A target lattice parameter b for MgGe2SnN4 (Cm) and the pressure that yields it

We vary the pressure for MgGe2SnN4 (Cm). The goal is a lattice parameter b of 5.485 Å, within 0.010 Å. The calculations use PET-MAD-S 1.6 in UPET. Settings in between cannot be run. The allowed settings are 0, 5, 10 and 20 GPa.

We start at 5 GPa. The result is 5.520 Å. The result so far is too high. We know that pressure usually shortens the lattice parameters. So the next run uses 10 GPa. It gives 5.463 Å. The settings 5 GPa and 10 GPa are neighbours. The target of 5.485 Å lies between their results. Neither result is within the tolerance. The closer one is 10 GPa, with 5.463 Å. A straight line between the two results reaches 5.485 Å at about 8.1 GPa.